This section searches 9 crystals of space group Cmmm that contain oxygen for an electronic permittivity of 7.0 within 0.1. Each candidate is calculated in turn with PBEsol in VASP.

The following table shows the minimum direct gap of each candidate, taken from earlier calculations.

```
candidate  minimum direct gap (eV)
TiSnO4                         1.7
HfSi2SnO8                      2.8
ZrGe3O8                        1.8
BaSrHf2O6                      3.7
ZrHfO4                         3.6
Ti3GeO8                        1.5
TiGe3O8                        1.8
Sr3ZnO4                        1.9
HfGe3O8                        1.9
```

Earlier results for crystals of space group Cmmm that contain oxygen show that those with a larger minimum direct gap mostly have a lower electronic permittivity. This guides the choice of candidates.

We calculate ZrGe3O8 first and obtain 4.8. The result is too low. A smaller minimum direct gap points to Ti3GeO8, with 1.5 eV, and the calculation gives 7.0. With this value within the tolerance, the search has found its crystal after two runs.